## How we set the minimum direct gap of Hf3GeO8 (P-43m) by changing the biaxial strain in the (111) plane

We wanted to find the biaxial strain in the (111) plane at which Hf3GeO8 (P-43m) had a minimum direct gap of 4.25 eV, give or take 0.01 eV. For that we ran PBE in VASP. Only the settings -2, -1, 0, +1 and +2 % are admissible for the calculations.

We opened with a run at 0 %. It returned 4.35 eV.

Since the result was too high and one run said nothing about the direction, the next run went at −2 %. It came out at 4.41 eV.

That was the wrong way. The next run was at +2 %, on the opposite side, and came out at 4.23 eV.

With the target caught between the runs at 0 % and +2 %, the next step was +1 %, between them. The result was 4.28 eV.

We had bracketed 4.25 eV between the neighbouring settings +1 % and +2 %, but both results missed it by more than the tolerance. +2 % was the closer, with 4.23 eV. If we drew a straight line between the two, it met the target at around +1.6 %.